The task is to find, among 13 crystals of space group Cm, a crystal whose Debye temperature is 567.0 K, within 20.0 K. Each candidate is calculated in turn with PET-OMAD-S as implemented in UPET 0.3.1.

For each candidate, the mean nearest-neighbour distance from earlier calculations is given in the table below.

```
candidate      mean nearest-neighbour distance (Å)
Zn2Cd2TeSe3                                 2.5328
Zr2SiGe3N8                                  1.9356
Al4GaIn3As2P6                               2.4130
YSc2AlGaIn3N8                               2.2133
Nb3AsP2                                     2.5322
In4SbAs2P                                   2.6156
Si4GeSn                                     2.3920
PdWSi                                       2.5221
Al2GaIn2Sb5                                 2.6881
Sc3AlBN5                                    1.8689
Ge5SnC6                                     1.9834
W2Si3Ge                                     2.5989
YAl2In3N6                                   1.9913
```

Earlier results for crystals of space group Cm show that those with a larger mean nearest-neighbour distance mostly have a lower Debye temperature. This tendency guides the choice among the candidates.

The first candidate is Zn2Cd2TeSe3, with a Debye temperature of 203.4 K. Since the result is too low, the next candidate should have a smaller mean nearest-neighbour distance. We choose Zr2SiGe3N8, with 1.9356 Å, and obtain 573.0 K. This crystal is therefore the one that was sought, and the search ends after two runs.